Calculations with LDA in VASP were used to determine the strain along [001] under uniaxial stress at which MgCdTe2 (P4/mmm) attains a maximum zone-centre phonon frequency without LO shift of 165.33 cm⁻¹, within 1.00 cm⁻¹. Within this study, runs can be made at -1.5, -1, -0.5 and 0 % and at no other setting.

Our initial setting of −1 % gives 181.64 cm⁻¹. The value exceeds the target, and with a single run the direction is unknown. At −1.5 %, a second calculation gives 190.26 cm⁻¹. The linear estimate from the last two runs is about −0.05 %. Choosing the nearest setting, 0 %, gives 165.31 cm⁻¹. No further settings were tried, as this value falls within the tolerance. The search thus required three runs.